### Search among crystals of space group R3m by minimum direct gap

Among 11 crystals of space group R3m, the aim is a minimum direct gap of 0.972 eV within 0.090 eV. Candidates are calculated one after another with r2SCAN+D3(BJ) in VASP. The crystal structures were relaxed with PBEsol before these calculations. Already available for all candidates is the mean atomic mass, listed here.

```
candidate  mean atomic mass (u)
LaAgNCl                    74.1
Al5As3P2                   42.2
AlIn4As5                   86.1
ZnHgSe2                   106.0
Zn5Te3Se2                  86.8
InAlSb2                    96.3
Ga2In3P5                   63.9
SrSnNCl                    63.9
CaSnNCl                    52.1
InGaZnO4                   44.8
In5As3P2                   86.1
```

For crystals of space group R3m, earlier results point to a trend: a higher mean atomic mass mostly comes with a smaller minimum direct gap. The choice of candidates follows it.

1. The first candidate is InGaZnO4, with a minimum direct gap of 1.719 eV.
2. With the value above the target, Ga2In3P5 is tried next for its higher mean atomic mass of 63.9 u. The result is 1.028 eV.

That is close enough to 0.972 eV, so the search stops after two runs.